A target density among crystals of two elements

We searched 11 crystals of two elements for one with a density of 4.46 g/cm³, within 0.40 g/cm³, computing the density of each candidate in turn with PBE in SIESTA 5.4.2.

The candidates and their known mean atomic mass are as follows.

```
candidate   structure  mean atomic mass (u)
ZnF2         P4_2/mnm                  34.5
CdAs        NiAs type                  93.7
TiRe7            P2/m                 168.9
TaMo2          I4/mmm                 124.3
TiSi2            Cmcm                  34.7
Ag2O            Pn-3m                  77.2
Al3Co      Cu3Au type                  35.0
BaAu5          P6/mmm                 187.0
In4Ag            Ccce                 113.4
CuRh          WC type                  83.2
Si7C5            P3m1                  21.4
```

The choice is guided by earlier results for crystals of two elements, in which a higher mean atomic mass mostly came with a higher density.

The first candidate is TiRe7, whose density comes out as 18.53 g/cm³. The result exceeds the target, so the next choice was Si7C5, with its lower mean atomic mass of 21.4 u. It gives 2.95 g/cm³. A linear estimate from the last two results points to a mean atomic mass of about 35.7 u. Among those left, Al3Co (35.0 u) is closest, with a result of 4.25 g/cm³. This is within the tolerance, so the crystal sought has been found after three runs.